We want a crystal with a band gap of 2.468 eV, to within 0.080 eV, from a list of 13 crystals that contain cadmium. The calculations, with GLLB-SC in GPAW 26.7.0, go one candidate at a time. Before these calculations, each structure was relaxed with another method, r2SCAN. We already know the mean atomic mass of all candidates. The table lists it.

| candidate | mean atomic mass (u) |
|---|---|
| Zn2CdHg2PbS6 (P1) | 87.0 |
| CdPbSeS (P6_3mc) | 107.7 |
| CdHg5Te6 (P1) | 156.7 |
| Cd4TeSeS2 (Amm2) | 90.0 |
| ZnCd5Te6 (P3m1) | 116.1 |
| Cd2HgC3N6 (C2/m) | 45.5 |
| MgZnCd2S4 (P3m1) | 55.3 |
| CdS (NiAs type) | 72.2 |
| MgCdS2 (P3m1) | 50.2 |
| Cd4Bi6ICl (C2) | 155.5 |
| Cd2Pb6Se5S3 (Pm) | 122.4 |
| MgZnCd4Te6 (Cm) | 108.7 |
| ZnCdHgS3 (C2) | 79.1 |

Among crystals that contain cadmium, a higher mean atomic mass has mostly gone together with a smaller band gap in earlier results, and the search makes use of this. We start with ZnCd5Te6. Its band gap is 1.271 eV. The last result lies below the target, which calls for a lower mean atomic mass. The candidate CdS, at 72.2 u, yields 1.591 eV. To bring the value up toward the target, we take Cd2HgC3N6, with a lower mean atomic mass of 45.5 u. Its result is 2.501 eV. This is close enough to the target of 2.468 eV, so this crystal is the one the search was looking for, found after three runs.